The aim is to find the biaxial strain in the (0001) plane that brings the in-plane stress of Al2PN (R3m) to 2.19 GPa, to within 0.30 GPa. Each run is a calculation with revPBE in SIESTA 5.4.2. Calculations are available only at -1.5, -0.75, +0.75 and +1.5 %.

A first run at −0.75 % yields −1.73 GPa.

The value found up to this point is too low. More stretching needs more tensile stress, so the search moves to +0.75 %, where the result is 1.61 GPa.

The direction was right, but the step was too short. A run at +1.5 %, further along, gives 3.14 GPa.

The settings +0.75 % and +1.5 % are neighbours, and the target of 2.19 GPa lies between their results, yet neither result falls within the tolerance. The closer of the two is +0.75 %, with 1.61 GPa. A straight line between the two results would reach the target at about +1.03 %.